At what biaxial strain in the (0001) plane does the minimum direct gap of K2NaCl3 (P-3m1) reach 4.88 eV, within 0.01 eV? Calculations with PBE in VASP are used to answer this. The settings open to calculation are restricted to -2.4, -1.2, 0, +1.2 and +2.4 %.

The first calculation, at 0 %, yields 4.95 eV.

The value exceeds the target. As one run does not reveal the direction, −1.2 % is tried next, giving 5.01 eV.

Drawing a straight line through the two latest results gives roughly +1.4 %. The run is made at +1.2 %, the nearest available, and returns 4.88 eV.

That result lies within the tolerance, and the search is complete.